### Setting the mean nearest-neighbour distance of CoCuAgSn (Pmmm) by adjusting the shear strain between [010] and [100]

We want the shear strain between [010] and [100] at which CoCuAgSn (Pmmm) has a mean nearest-neighbour distance of 2.6207 Å, give or take 0.0040 Å, and find it with HSE06 in the unnamed plane-wave code. Any answer must be taken from the settings that can actually be run, which are 0, +1.5, +3 and +4.5 %.

The search begins with a run at 0 %, giving 2.6324 Å.

The first run used the setting at one end of the range, and its value came out too high. That leaves only the settings on one side, so +3 % is tried next. It gives 2.5934 Å.

The linear estimate based on the last two results is about +0.9 %, so the next run is at +1.5 %, the nearest available setting. It gives 2.6130 Å.

No setting meets the tolerance. The target of 2.6207 Å lies between the results for 0 % and +1.5 %, which are neighbours among the available settings, but neither is close enough. The nearer of the two is +1.5 %, at 2.6130 Å. A straight line between the two results reaches the target at about +0.9 %.